Among 15 crystals that contain arsenic, which one has a Fermi velocity of 4.8 ×10⁵ m/s (within 0.2 ×10⁵ m/s)? We compute candidates singly with LDA in Elk 10.4.9. All structures were relaxed with PBEsol before these calculations.

The table below lists the known mean atomic mass of each candidate.

| candidate | structure | mean atomic mass (u) |
|---|---|---|
| Cu3As | Cu3Au type | 66 |
| Al2AsP | R-3m | 40 |
| Ag3As | Cu3Au type | 100 |
| NiAs | NiAs type | 67 |
| Li3As | Cu3Au type | 24 |
| GaInAsN | Pmm2 | 68 |
| InAs | rock salt | 95 |
| GaAs | NiAs type | 72 |
| InSbAsP | Pmm2 | 86 |
| VAs | NiAs type | 63 |
| NbAs | rock salt | 84 |
| GaAs | rock salt | 72 |
| AlBBiAs | P3m1 | 80 |
| AlBSbAs | P3m1 | 59 |
| TaAs2 | I4/mmm | 110 |

Earlier results on crystals that contain arsenic guide the search. In that group, crystals whose mean atomic mass is higher mostly have a higher Fermi velocity. We start with InAs, which gives 8.5 ×10⁵ m/s. Too high, so we turn to a lower mean atomic mass and pick AlBSbAs (59 u). The result is 5.3 ×10⁵ m/s. The result exceeds the target. Next comes Al2AsP, whose mean atomic mass is lower at 40 u, and it yields 7.2 ×10⁵ m/s. Contrary to the rule, Al2AsP lands further from the target, so other factors besides the mean atomic mass matter. We continue. Since the value is too high, we choose Li3As, with a lower mean atomic mass of 24 u, and obtain 4.8 ×10⁵ m/s. With this the target 4.8 ×10⁵ m/s is reached, and this crystal is our answer. The search uses four runs.